We want the biaxial strain in the (100) plane at which ZrTiN2 (P4/mmm) has a Fermi velocity of 7.385 ×10⁵ m/s. A tolerance of 0.020 ×10⁵ m/s is allowed. The runs use PBEsol in FLEUR. Only 0, +0.75, +1.5 and +2.25 % can be used as settings.

First run: 0 %. Result: 7.500 ×10⁵ m/s. The first run used the setting at one end of the range, and its value came out too high. Only settings on one side remain, so +0.75 % is next. It gives 7.390 ×10⁵ m/s. Close enough. The search stops after two runs.